**Searching among crystals that contain tin for a target formation energy**

The aim is to find which of 13 crystals that contain tin has a formation energy of -1.5683 eV/atom within 0.0900 eV/atom. Calculations with PBEsol in VASP treat the candidates one after the other. For each candidate, the volume per atom is known from earlier calculations, as the following table shows.

```
candidate,structure,volume per atom (Å³)
Si3Ge2SnN8,Cc,12.06
MgZnSn2O4,Pm,14.45
Cu2AuSn,Cmcm,15.47
CdSn2O3,P2_1/m,17.47
SnPb3,Cu3Au type,29.19
Ge5Sn4Pb,R3m,29.27
Si8GeSnPb2,Cm,24.04
Sr2RuSnO6,P4/mbm,12.55
Ni2Cu3Pd4Sn3,P3m1,14.50
NiAuSn2,P-3m1,19.22
Ge4Sn3C,R3m,23.56
Sr2TiSnO6,P4/mbm,12.51
Ni8Si6GeSn,Amm2,12.16
```

Among crystals that contain tin, earlier results indicate that the volume per atom and the formation energy mostly rise together, with a larger volume per atom pointing to a higher formation energy. This guides the search.

1. Our first calculation, for Sr2TiSnO6, gives -2.8122 eV/atom.
2. This is too low, so we turn to a crystal with a larger volume per atom: NiAuSn2, with a volume per atom of 19.22 Å³, gives -0.2855 eV/atom.
3. From a straight line through the two most recent results, the target corresponds to a volume per atom of about 15.81 Å³. The closest remaining crystal is Cu2AuSn (15.47 Å³), with a result of -0.0543 eV/atom.
4. With Cu2AuSn, the value moves the wrong way, which shows that factors besides the volume per atom matter. We proceed with further candidates. A smaller volume per atom should lower the result, so we calculate Sr2RuSnO6, with 12.55 Å³, and find -2.1074 eV/atom.
5. A straight line through the last two results puts the target at a volume per atom of about 13.32 Å³. Of the remaining candidates, MgZnSn2O4 comes closest (14.45 Å³) and gives -1.5124 eV/atom.

This crystal is therefore the one we look for, and the search ends.